Runs with PBEsol in VASP are used to find the share of Ta replaced by Nb that brings the density of TaRh3 (Cu3Au type) to 14.28 g/cm³, within 0.10 g/cm³. The choice is limited to 0, 25, 50, 75 and 100 %, since runs are possible only there.

A first run at 75 % yields 12.38 g/cm³. A second run is needed to find the direction, as the value is too low. At 25 % it gives 13.65 g/cm³. The last two runs, joined by a straight line, point to about 0 %. At 0 %, the nearest available setting, the value is 14.29 g/cm³. That is close enough to 14.28 g/cm³. The search needed three runs in all.